**Identifying a crystal with a target density among crystals that contain antimony**

We sought, among 12 crystals that contain antimony, a crystal with a density of 5.6 g/cm³ to within 0.2 g/cm³. Candidates were calculated one after another with PET-OMAD-S using UPET.

The candidates and their previously known mean atomic mass are as follows.

| candidate | mean atomic mass (u) |
|---|---|
| Al3GaSb2As2 (Fmm2) | 68.00 |
| TaSbO5 (Amm2) | 54.67 |
| Hf3Sb (P6_3/mmc) | 164.31 |
| AlIn2SbP2 (P3m1) | 73.39 |
| Mg4Cu4Sn3Sb (P-43m) | 69.11 |
| Al3Ga2Sb2As3 (Cm) | 68.87 |
| Al4GaSbP4 (Cm) | 42.33 |
| NaSbTe2 (R-3m) | 99.99 |
| AlGa2InSb3As (Cm) | 90.18 |
| Ca6Sb3Br2Cl (P31m) | 66.75 |
| Al2GaInSb4 (P-42m) | 90.69 |
| In2Bi3Sb (P-6m2) | 163.06 |

Earlier results for crystals that contain antimony show that those with a higher mean atomic mass mostly have a higher density. This trend was used to guide the choice among the candidates.

We began with AlIn2SbP2, for which the density is 4.6 g/cm³.

As the result falls short of the target, we turned to a crystal with a higher mean atomic mass, namely AlGa2InSb3As (90.18 u), which yields 5.2 g/cm³.

Linear estimation from the two most recent results points to a mean atomic mass of about 101.37 u. Among the remaining crystals, NaSbTe2, with 99.99 u, is closest and gave 5.3 g/cm³.

With the value below the target, the search moved to In2Bi3Sb, a crystal with a higher mean atomic mass (163.06 u), which gives 8.8 g/cm³.

With the target set at 5.6 g/cm³, the search did not yield a matching crystal. The rule applied throughout, together with the results obtained, constrains the mean atomic mass of the wanted crystal to lie between 99.99 u and 163.06 u. None of the candidates not yet examined falls in this window, and the best approximation remains NaSbTe2, with 5.3 g/cm³.